My goal was to find, among 9 crystals that contain iron, one whose density of states near the Fermi level comes to 0.726 states/eV per atom within 0.030 states/eV per atom. I ran AM05 calculations in SIESTA for one candidate at a time. Before these calculations I had relaxed the crystal structures with r2SCAN. The mean atomic mass is already known for every candidate, and I list it below.

| candidate | mean atomic mass (u) |
|---|---|
| Fe2Co2Pt (R3m) | 84.9 |
| LaAl2FeO6 (P4/mmm) | 34.5 |
| FeRuBi2O6 (R-3m) | 67.1 |
| CrAl2FeCo4 (R-3m) | 49.7 |
| FePdO2 (R-3m) | 48.6 |
| Al2FeCo4Mo (R-3m) | 55.2 |
| Al2FeCo4W (R-3m) | 66.2 |
| Fe2Co2Pd (R3m) | 67.2 |
| Fe7Co (Im-3m) | 56.2 |

For crystals that contain iron, previous results suggest that a higher mean atomic mass tends to mean a higher density of states near the Fermi level, and I picked candidates accordingly. I began with Al2FeCo4W and found a density of states near the Fermi level of 0.957 states/eV per atom. Too high. Next I took Fe7Co, whose mean atomic mass is lower (56.2 u), and got 0.736 states/eV per atom. So this is the crystal I was looking for, and I stopped after two runs.